I look for the strain along [0001] under uniaxial stress that gives ZnTe (wurtzite) a volume per atom of 27.591 Å³, within 0.010 Å³. Method: bond-order, run in LAMMPS 22 Jul 2025. The available settings are 0, +0.8, +1.6 and +2.4 %, and nothing in between.

At +2.4 % the result is 27.684 Å³. I need to correct a value that is too high. Given that stretching a crystal usually gives it more volume, the setting to try is +1.6 %. It yields 27.587 Å³. This is close enough to 27.591 Å³. The search ends after two runs. If interpolated between runs, 27.591 Å³ falls at about +1.633 %.